Finding the share of Cs replaced by K at which CsF (rock salt) reaches a target lattice parameter a

Exercise: at which share of Cs replaced by K does the lattice parameter a of CsF (rock salt) reach 5.57 Å, within 0.03 Å? Calculations with r2SCAN in VASP 6.6.1 answer this. We may compute the crystal at 0, 25, 50, 75 and 100 % and at no other setting.

At 100 %, the first run gives 5.32 Å. Result of the first run: too low, at the end of the range. Hence the search continues on the one remaining side, with 50 %, which gives 5.75 Å. A linear estimate gives about 71 %. The nearest setting that can be run is 75 %. It gives 5.56 Å. Close enough to 5.57 Å, within the tolerance. Done.